Using UPET with PET-OMAD-S, we calculate the longitudinal speed of sound of 13 crystals that contain barium, one at a time, looking for a value of 4.5 km/s within 0.1 km/s. For every candidate, the mean atomic mass is already known and is given in the following table.

\begin{tabular}{lr}
\hline
candidate & mean atomic mass (u) \\
\hline
BaMgAl3 (I-4m2) & 48.52 \\
BaICl (P4/nmm) & 99.89 \\
BaSrO2 (P-6m2) & 64.24 \\
Ba2PI (R-3m) & 108.13 \\
BaMo2PbO8 (I-4) & 55.37 \\
BaSr2Al3Ge3H3 (R3) & 51.20 \\
BaCaPd4Sb4 (I4/mmm) & 109.01 \\
BaAl4 (Fmmm) & 49.05 \\
BaZrS3 (Pnma) & 64.95 \\
Ba3Se2S (Immm) & 100.33 \\
Ba2SbCl (R-3m) & 107.97 \\
BaPb3Se4 (Pm-3m) & 134.35 \\
BaSrMg4Sb4 (C2/m) & 80.92 \\
\hline
\end{tabular}

Among crystals that contain barium, a higher mean atomic mass has mostly gone with a lower longitudinal speed of sound in earlier results. This helps us decide which candidate to try. For BaCaPd4Sb4, the first candidate, the calculated longitudinal speed of sound is 3.7 km/s. To bring the value up, we pick a crystal with a lower mean atomic mass: BaSrMg4Sb4, at 80.92 u. This gives 4.0 km/s. Too low. A lower mean atomic mass should help, so BaSrO2 is next, with a mean atomic mass of 64.24 u. It gives 4.7 km/s. The last two results, joined by a straight line, point to a mean atomic mass near 69.01 u. We therefore try BaZrS3 (64.95 u), the nearest remaining candidate, and obtain 4.5 km/s. The target of 4.5 km/s is met within the tolerance, so this is the crystal we wanted.